The aim is to find the biaxial strain in the (001) plane at which GaB2PN2 (I-4m2) has a maximum zone-centre phonon frequency without LO shift of 869.05 cm⁻¹, to within 3.00 cm⁻¹. The runs use PET-OMat-S in UPET. We can only run the calculations at -1.2, 0, +1.2 and +2.4 %.

The first run, at 0 %, gives 880.97 cm⁻¹. Too high so far. To learn which way to move, we add a run at +2.4 %, which gives 859.00 cm⁻¹.

A straight line through the last two runs reaches the target at about +1.3 %. The nearest available setting is +1.2 %, which gives 875.41 cm⁻¹. We end the search without a match. The neighbouring settings +1.2 % and +2.4 % bracket the target of 869.05 cm⁻¹, yet both miss the tolerance. +1.2 % comes closest, giving 875.41 cm⁻¹, and a linear estimate puts the target at about +1.7 %.